At what pressure does the minimum optical phonon frequency of CuSn (NiAs type) come to 103.6 cm⁻¹, within 0.8 cm⁻¹? Calculations with SevenNet-l3i5 in SevenNet answer this. The runs are restricted to 0, 2, 4 and 6 GPa.

Initially, at 0 GPa, the value is 93.2 cm⁻¹. A value below the target at the outermost setting leaves settings on one side only. The next, 2 GPa, yields 98.4 cm⁻¹. A straight line through the last two runs reaches the target at about 4.0 GPa, and the nearest available setting, 4 GPa, gives 103.8 cm⁻¹. The target of 103.6 cm⁻¹ is thus met within the tolerance.

The table below gives every run in sequence.

```
pressure (GPa)  min. optical phonon at Γ (cm⁻¹)
0                                          93.2
2                                          98.4
4                                         103.8
```